### Screening crystals of three elements by band gap

Using G0W0@PBEsol in VASP, I calculated the band gap for one candidate at a time, to find which of 11 crystals of three elements reaches 1.9 eV within 0.2 eV. For the structures themselves, I relied on an earlier relaxation with PBEsol. Each candidate's mean atomic mass, known in advance, is given below:

| candidate | structure | mean atomic mass (u) |
|---|---|---|
| AlInO3 | P6_3/mmc | 38 |
| GaPO4 | I-4 | 27 |
| LiScS2 | R-3m | 29 |
| Al3InN4 | P3m1 | 31 |
| Ga3As2P | Imm2 | 65 |
| BaTiO3 | P4mm | 47 |
| ZrCoBi | half-Heusler | 120 |
| K2MgH4 | I4/mmm | 15 |
| LiZnP | half-Heusler | 34 |
| ScTlS2 | P6_3/mmc | 78 |
| MgZn3O4 | Amm2 | 36 |

To choose the next candidate, I relied on earlier results for crystals of three elements: those with a higher mean atomic mass mostly show a smaller band gap.

Starting with K2MgH4, I obtained a band gap of 5.7 eV. As the value was too high, I moved to Ga3As2P, whose mean atomic mass of 65 u is higher. It gave 1.7 eV. This crystal is therefore the one sought, found after two runs.